The linear thermal expansion coefficient at 300 K of crystals of space group P-3m1: locating a chosen value

Which of 11 crystals of space group P-3m1 has a linear thermal expansion coefficient at 300 K of 6.8 ×10⁻⁶/K, within 0.6 ×10⁻⁶/K? The linear thermal expansion coefficient at 300 K is calculated with PET-OMAD-S in UPET 0.3.1 for one candidate at a time.

The table below summarises the shear modulus of the candidates, known from earlier calculations.

<table>
<tr><th>candidate</th><th>shear modulus (GPa)</th></tr>
<tr><td>InAuPd2</td><td>35.46</td></tr>
<tr><td>Al2GaN3</td><td>177.53</td></tr>
<tr><td>HfMoC2</td><td>151.46</td></tr>
<tr><td>Ti3RuOs2</td><td>113.98</td></tr>
<tr><td>La2SeO2</td><td>37.74</td></tr>
<tr><td>CdPb2Te3</td><td>16.97</td></tr>
<tr><td>SrAl2H2</td><td>34.72</td></tr>
<tr><td>SnPb2Se3</td><td>22.10</td></tr>
<tr><td>Al3Co2Rh</td><td>98.53</td></tr>
<tr><td>CdPb2S3</td><td>23.23</td></tr>
<tr><td>CdPb2Se3</td><td>20.72</td></tr>
</table>

Among crystals of space group P-3m1, a higher shear modulus has mostly gone with a smaller linear thermal expansion coefficient at 300 K in earlier results, and this guides the search.

Calculated first, SrAl2H2 gives 22.6 ×10⁻⁶/K. Next, because the value is too high, comes Al2GaN3, whose shear modulus of 177.53 GPa is higher. Its result is 7.1 ×10⁻⁶/K. The crystal thus meets the target within the tolerance, and the search ended.